Among 12 crystals of space group Cm, which one reaches a transverse speed of sound of 4.5 km/s, within 0.1 km/s? We calculate the transverse speed of sound with PET-MAD-S 1.6 in UPET 0.3.1, candidate by candidate. Earlier calculations give the mean nearest-neighbour distance of each candidate. The table lists these values.

| candidate | mean nearest-neighbour distance (Å) |
|---|---|
| AlGaIn4P6 | 2.4682 |
| VWN | 2.0042 |
| Ir3TeSe5 | 2.4983 |
| Mg2SeS | 2.4836 |
| AlGaIn3P5 | 2.4315 |
| AlGa5N6 | 1.9260 |
| Zr4HfV2N7 | 2.1575 |
| Zr3NbMo2N6 | 2.2089 |
| Zn5Te4Se | 2.5738 |
| In6SbAs3P2 | 2.6082 |
| ZnAl3Ga4 | 2.4990 |
| NbMoAs4 | 2.5814 |

Earlier results for crystals of space group Cm show a trend. Those with a larger mean nearest-neighbour distance mostly have a lower transverse speed of sound. We use this to guide the choice. The search begins with In6SbAs3P2, which gives 2.2 km/s. Below the target, so we move to a smaller mean nearest-neighbour distance. AlGa5N6 (1.9260 Å) yields 4.5 km/s. This crystal is the one sought. The search took two runs.